FeNi (P4/mmm): finding the right biaxial strain in the (001) plane for a target in-plane stress

Looking for the biaxial strain in the (001) plane that puts the in-plane stress of FeNi (P4/mmm) at 5.6 GPa to within 0.7 GPa, using MACE-MPA-0 calculations in MACE 0.3.16. The available settings are limited to -2.4, -1.2, +1.2 and +2.4 %, and the answer must be sought among these.

We started at -2.4 % and got -7.7 GPa. -1.2 % is the next setting to try, since the current value is too low and more stretching needs more tensile stress. It comes out at -3.6 GPa. From a straight line through the two latest results, the target should be near +1.5 %. At +1.2 %, the closest option, the result is 3.1 GPa. Going by a linear estimate, about +2.1 %. The nearest setting is +2.4 %, giving 5.4 GPa. This falls within the tolerance of the target, and the search ends after four runs.